**The mean nearest-neighbour distance of crystals that contain ruthenium and the choice of a crystal**

Calculations with PET-OMAD-S in UPET 0.3.1, one candidate at a time, are to find which of 12 crystals that contain ruthenium has a mean nearest-neighbour distance of 2.73 Å within 0.03 Å.

The table gives the known mean atomic mass of each candidate.

| candidate | structure | mean atomic mass (u) |
|---|---|---|
| RuMo3Si8 | Cmmm | 51.1 |
| Ta3NbRu4Sb4 | P-43m | 127.3 |
| TaAlRu2 | P4/mmm | 102.5 |
| Al3Rh2Ru | P-3m1 | 64.6 |
| Ru3WO8 | C2/m | 51.3 |
| TiNbAl4CuRu | Pmm2 | 51.7 |
| AlRu | P3m1 | 64.0 |
| ZrRuSb | half-Heusler | 104.7 |
| ZrAl2Ru | F-43m | 61.6 |
| RuGeO4 | Cmmm | 39.6 |
| Al2CuRu | Cmme | 54.6 |
| Ti3Ru2Os | P-3m1 | 89.3 |

For crystals that contain ruthenium, earlier results show that a higher mean atomic mass mostly goes with a larger mean nearest-neighbour distance, and this guides the choice.

1. The calculation for Ti3Ru2Os, taken first, yields 2.64 Å.
2. Since the result is too low, TaAlRu2 is taken next, with its higher mean atomic mass of 102.5 u. It gives 2.64 Å.
3. This result is too low, so a crystal with a higher mean atomic mass is taken next: ZrRuSb, with a mean atomic mass of 104.7 u. It gives 2.71 Å.

This crystal is therefore the one sought, found after three runs.